### Search over pressure for a target density in H2C3S2 (P2_1/c)

The question was at which pressure the density of H2C3S2 (P2_1/c) reaches 2.15 g/cm³, within 0.02 g/cm³. We answered it with r2SCAN+D3(BJ) calculations in the unnamed plane-wave code. Only the settings 0, 1.5, 3, 4.5 and 6 GPa were available for the runs.

We started at 0 GPa, which gave 1.79 g/cm³. Because pressure raises the density and the last result was too low, the next setting followed directly: 1.5 GPa. Its run gave 1.95 g/cm³.

Drawing a straight line through the last two results put the target near 3.4 GPa. The closest setting we could use was 3 GPa. It gave 2.06 g/cm³. Following a straight line through the last two points, the target should be reached near 4.2 GPa. We used 4.5 GPa, the nearest available setting, and obtained 2.15 g/cm³. It lay within the tolerance, and the search stopped there.